This search covers 14 crystals of four elements, and the aim is a formation energy of -1.533 eV/atom within 0.100 eV/atom. Candidates are calculated one by one with PBE in VASP 6.6.1. The table below lists the mean nearest-neighbour distance for each candidate, taken from earlier calculations.

```
candidate            mean nearest-neighbour distance (Å)
Zr2HfTiO8 (Amm2)                                  2.0083
In4Sb2AsP (P-42m)                                 2.6987
ScAlInN3 (Imm2)                                   2.1406
Zn2CdNiO4 (Cm)                                    2.0109
Cs2Pb2I3Cl3 (Pmm2)                                3.1311
LuYGa2O6 (I-42m)                                  2.0257
MnAlInCu (P4mm)                                   2.6520
CdNi6Hg2Pb3 (P-6m2)                               2.6737
Ni3GeS4O (P-6m2)                                  2.2003
AlGa2BN4 (Pm)                                     1.7536
Rb2KScH6 (Fm-3m)                                  2.3114
ZrHfRe2Si2 (Pm)                                   2.5888
BaHfSO2 (P4mm)                                    2.2879
Mn2InBiO6 (R3)                                    2.0614
```

Guiding the choice is a trend seen in earlier results for crystals of four elements, where a larger mean nearest-neighbour distance mostly goes with a higher formation energy.

The search opens with Zr2HfTiO8, which gives -3.295 eV/atom. Too low. Next comes ZrHfRe2Si2, whose mean nearest-neighbour distance is larger, at 2.5888 Å, and its result is -0.776 eV/atom. Linear estimation from the last two results suggests a mean nearest-neighbour distance of about 2.4144 Å. With 2.3114 Å, Rb2KScH6 is the nearest candidate left. It yields -0.270 eV/atom. With Rb2KScH6, the result moves away from the target, so the mean nearest-neighbour distance cannot be all that matters. The search proceeds. With the result too high, LuYGa2O6 is chosen for its smaller mean nearest-neighbour distance of 2.0257 Å. It yields -2.577 eV/atom. A straight line through the last two results puts the target at a mean nearest-neighbour distance of about 2.1550 Å. Of those left, ScAlInN3 comes nearest (2.1406 Å), and it gives -0.800 eV/atom. Drawing a straight line through the two latest results gives a mean nearest-neighbour distance of about 2.0932 Å. Among the remaining crystals, Mn2InBiO6 (2.0614 Å) is nearest, with a result of -1.493 eV/atom. Thus the crystal being looked for is found after six runs.